A crystal with a chosen shear modulus among crystals that contain antimony

You wanted to know which of the 13 crystals that contain antimony has a shear modulus of 23 GPa, within 2 GPa. Since the shear modulus has to be calculated for one candidate at a time, I ran them one after another with PET-OMat-S in UPET 0.3.1.

Each candidate's mean nearest-neighbour distance was already available from earlier calculations, and the table below lists them.

| candidate | mean nearest-neighbour distance (Å) |
|---|---|
| AlGa5SbAs5 (P3m1) | 2.51 |
| GeBiSbTe4 (P2/m) | 2.95 |
| LuNiSb (half-Heusler) | 2.71 |
| Y2Sc3InSb6 (Cm) | 2.99 |
| GaSb (NiAs type) | 2.91 |
| Mn3NiSb3As5 (Pm) | 2.43 |
| AlGa2BSb4 (R3m) | 2.54 |
| Cr2Pt2SnSb (R3m) | 2.68 |
| In2SbP (R-3m) | 2.86 |
| B7Sb2As2P3 (R3m) | 2.05 |
| Al2InB3Sb3As3 (Cm) | 2.31 |
| LiCdSb (P6_3mc) | 2.89 |
| In4SbAs3 (Pc) | 2.70 |

The choice was guided by earlier results for crystals that contain antimony, where those with a larger mean nearest-neighbour distance mostly have a lower shear modulus.

The first candidate was LuNiSb, with a shear modulus of 68 GPa. This was too high, which called for a larger mean nearest-neighbour distance. I chose Y2Sc3InSb6 at 2.99 Å, and the result was 23 GPa. This is therefore the crystal the search was meant to find, reached after two runs.